Screening of crystals of space group Fm-3m that contain antimony by elastic constant C11

Of 10 crystals of space group Fm-3m that contain antimony, the one whose elastic constant C11 equals 47.1 GPa to within 10.0 GPa is to be identified. Calculations are done singly, with PBE using VASP.

For each candidate, the formation energy is available from earlier work and is summarised here.

```
candidate   formation energy (eV/atom)
Sr6BiSbN2                      -0.8993
Ba3Sb                          -0.3016
Ba2YbSbO6                      -2.7140
K2NbSbO6                       -2.0553
Na2NbSbO6                      -2.0381
Ba2GdSbO6                      -2.6469
Ba2LaSbO6                      -2.6125
Ba2BiSbO6                      -2.0274
Li3Sb                          -0.6434
Cs2AgSbBr6                     -1.1793
```

Among crystals of space group Fm-3m that contain antimony, a higher formation energy has in earlier results mostly gone with a lower elastic constant C11, and the selection is made accordingly.

1. The search began with Sr6BiSbN2. Its elastic constant C11 came out as 96.0 GPa.
2. Too high. Following the rule of thumb, Li3Sb was chosen next for its higher formation energy of -0.6434 eV/atom, and it gave 46.3 GPa.

The result matches the target of 47.1 GPa, so this is the crystal that was looked for. The search took two runs.